We are given 11 crystals that contain calcium and wish to find one whose shear modulus lies within 3.0 GPa of 60.1 GPa. The shear modulus is computed for a single candidate at a time, with SevenNet-l3i5 in SevenNet. The table below gives the formation energy of each candidate, taken from earlier calculations.

```
candidate	formation energy (eV/atom)
Sr2CaF6 (Immm)	-3.9723
Ca2ZrSnO6 (P4/mmm)	-2.5804
CaPb3 (Cu3Au type)	-0.3223
CaNb2PbO6 (P4/mmm)	-2.2898
Cs2CaHgF6 (Fm-3m)	-2.7635
CaMg4PbS6O24 (P-3)	-1.9140
Ca2MgZn3O6 (R3)	-2.0684
CaLiAlAu (F-43m)	-0.4356
SrCa3O4 (R-3m)	-2.8816
SrCaHf2O6 (Amm2)	-3.3611
Ca6SiSnO2 (Fm-3m)	-1.5458
```

Among crystals that contain calcium, a higher formation energy has mostly gone with a lower shear modulus in earlier results, and this guides which candidate to try.

1. Starting with CaLiAlAu, the calculation gives 13.1 GPa.
2. That is too low, so we turn to a crystal with a lower formation energy: CaNb2PbO6, whose formation energy is -2.2898 eV/atom. It gives 59.8 GPa.

This is the crystal that meets the target of 60.1 GPa, and we stop after two runs.